Aim: among 13 crystals that contain sodium, find one with a band gap of 2.14 eV, within 0.20 eV. Candidates are calculated one by one with PBE in the unnamed plane-wave code. Values of volume per atom for the candidates come from earlier calculations and are given below.

```
candidate     structure  volume per atom (Å³)
Na4Li2MnCl8      I4/mmm                  22.6
NaLiCO3            C2/m                  11.5
NaTl              Fd-3m                  28.4
Na2Au2GePb           Cm                  23.7
NaCdAsO4           Pnma                  14.3
NaSrIn2         Heusler                  30.6
NaAu4Sb2           R-3m                  23.4
NaAg4Sb2           R-3m                  23.3
Na3LiH8Cl4O4       C2/m                  13.8
Ba2NaTlI6        P4/mmm                  60.7
NaMnAsO4           Pnma                  13.2
NaF           rock salt                  13.0
NaLi2TlTe3       P4/mmm                  32.8
```

Earlier results for crystals that contain sodium show that those with a larger volume per atom mostly have a smaller band gap. This guides the choice here, though the rule is drawn from crystals that contain sodium only.

The search starts with NaLiCO3, whose band gap comes out at 4.17 eV. Above the target, so the search moves to a larger volume per atom. Na2Au2GePb, with 23.7 Å³, gives 0.00 eV. Linear estimate from the last two results: a volume per atom of about 17.4 Å³. The closest remaining candidate is NaCdAsO4, at 14.3 Å³. It gives 2.16 eV. This crystal is the one sought. The search is complete after three runs.